Which of 12 crystals that contain hydrogen comes to a minimum direct gap of 1.33 eV, within 0.10 eV? Calculations with PBE in the unnamed plane-wave code, made one candidate at a time, answer this. Below, each candidate is listed with its mean atomic mass, which is already known.

```
candidate          mean atomic mass (u)
YHO (Fddd)                         35.3
BaH2 (Pnma)                        46.4
LiH (rock salt)                     4.0
Ba2H3Se6N (P-62m)                  63.8
AlHO2 (Pnma)                       15.0
Li2HCl (R-3m)                      12.6
LiNb2HO6 (R3)                      29.0
Ag3HBr2 (P-3m1)                    80.7
CaH2 (Pnma)                        14.0
PbP2H5CI3 (Amm2)                   55.6
LiV2HO6 (R3)                       20.6
MgHgH3F (Amm2)                     41.2
```

The choice was guided by earlier results for crystals that contain hydrogen, in which a higher mean atomic mass mostly came with a smaller minimum direct gap.

A first calculation for LiNb2HO6 gave 3.28 eV. The value was too high. PbP2H5CI3 has a higher mean atomic mass (55.6 u) and gave 1.28 eV. Its value matches the target of 1.33 eV within the tolerance, so this is the crystal I was looking for.